The question was which of 14 crystals that contain copper has a formation energy of −2.096 eV/atom, within 0.090 eV/atom. The formation energy was calculated with revPBE in SIESTA 5.4.2, for one candidate at a time. Earlier calculations have already provided the mean nearest-neighbour distance of every candidate. These values are listed here:

```
candidate      structure  mean nearest-neighbour distance (Å)
ZnCuO2             F-43m                                1.992
GaCuAg5Sn           Pmm2                                2.880
InCu6Sn           P4/mmm                                2.763
InCu2           P6_3/mmc                                2.656
ScAlCu2O4          P-3m1                                1.926
Cu2PbO2             C2/c                                1.982
CuRu2             P4/mmm                                2.514
In3CuAu2Sn6        P-3m1                                2.893
Al3In3Co2CuAu         Pm                                2.548
LaCuSbCl             R3m                                2.529
ZrCu                  Cm                                2.672
CuPt                R-3m                                2.701
BaCuOF            P4/nmm                                2.436
LaCuSbO           P4/nmm                                2.547
```

Earlier results for crystals that contain copper show that those with a larger mean nearest-neighbour distance mostly have a higher formation energy, and this was used to guide the choice of candidates. A value of 0.066 eV/atom was obtained for InCu6Sn, the first candidate. The result exceeded the target, and ZnCuO2, whose mean nearest-neighbour distance was 1.992 Å, was chosen for its smaller mean nearest-neighbour distance. It gave −0.914 eV/atom. To bring the result down, ScAlCu2O4 was taken next, as its mean nearest-neighbour distance of 1.926 Å is smaller. It gave −2.050 eV/atom. With this value the target of −2.096 eV/atom is reached within the tolerance, and this crystal was taken as the answer after three runs.